**Strain along [0001] under uniaxial stress and the band gap of B2SbP (R3m)**

The task for B2SbP (R3m) is to find the strain along [0001] under uniaxial stress that brings its band gap to 0.314 eV, within 0.010 eV, using PBE+D3(BJ) calculations in CP2K 2026.2. The geometries used here come from an earlier relaxation with PBEsol. Available settings for the runs: -3, -1.5, 0, +1.5 and +3 %, and no others.

First run at −1.5 %: 0.447 eV. The value lies above the target. Since one run cannot tell which direction helps, a second is made at +1.5 %, with 0.309 eV. That is within tolerance, so the search stops here.